A step-by-step screen of crystals of space group R-3m for a wanted band gap

Suppose we need a crystal with a band gap of 2.359 eV, within 0.100 eV, and we have 8 crystals of space group R-3m to choose from. The band gap is calculated with revTPSS in VASP 6.6.1, one candidate at a time. The table below lists the mean nearest-neighbour distance of all candidates, taken from calculations done earlier.

| candidate | mean nearest-neighbour distance (Å) |
|---|---|
| Si3Sn | 2.530 |
| Cs2CdSe2O6 | 2.055 |
| CsLuS2 | 2.833 |
| RhRu | 2.671 |
| SrZrN2 | 2.370 |
| ZrCdN2 | 2.294 |
| K4SnP2 | 2.996 |
| Mo3Sb2 | 2.747 |

For crystals of space group R-3m, earlier results suggest that a larger mean nearest-neighbour distance usually goes together with a smaller band gap. This gives us a useful hint about which candidate to try next.

The first candidate is Mo3Sb2, and the calculation gives a band gap of 0.000 eV.

To bring the value up toward the target, we pick a crystal with a smaller mean nearest-neighbour distance, namely ZrCdN2 with 2.294 Å. It yields 1.703 eV.

A linear estimate from the last two results gives a mean nearest-neighbour distance of about 2.120 Å. The closest remaining candidate is Cs2CdSe2O6, at 2.055 Å. The result is 3.923 eV.

At this point the search has come to an end without a match. Judging from the results so far and the rule that guided the search, the crystal we are looking for should have a mean nearest-neighbour distance between 2.055 Å and 2.294 Å. However, none of the candidates we have not yet tried falls in that range, so there is nothing left to test. The closest result we obtained was that of ZrCdN2, at 1.703 eV, after three runs in total.